The maximum atomic spin moment across crystals of space group R-3m that contain oxygen: finding a match to a target

We have 9 crystals of space group R-3m that contain oxygen and want one with a maximum atomic spin moment of 2.26 μB, give or take 0.10 μB. The maximum atomic spin moment is obtained from PBEsol calculations in SIESTA 5.4.2, for one candidate after another.

The mean nearest-neighbour distance of each candidate is known from earlier calculations and is listed below.

| candidate | mean nearest-neighbour distance (Å) |
|---|---|
| Li3Fe3PtO8 | 2.0466 |
| Li4Fe3NiO8 | 1.9645 |
| LiNiO2 | 1.9881 |
| VOF | 2.0640 |
| CoO | 2.0765 |
| BaNi4O8 | 1.9542 |
| MnO | 2.1891 |
| Fe5NiO8 | 1.9303 |
| Li3Fe3PdO8 | 2.0392 |

Earlier results for crystals of space group R-3m that contain oxygen show that those with a larger mean nearest-neighbour distance mostly have a larger maximum atomic spin moment. This guides the choice of the next candidate.

The first candidate is MnO, with a maximum atomic spin moment of 4.35 μB.

Too high. The next candidate, VOF, has a smaller mean nearest-neighbour distance (2.0640 Å) and gives 1.93 μB.

The linear estimate from the last two results places the target near a mean nearest-neighbour distance of 2.0811 Å. The closest remaining candidate is CoO, at 2.0765 Å, which yields 2.31 μB.

Since the result lies within the tolerance, this is the crystal sought and no further candidates need checking.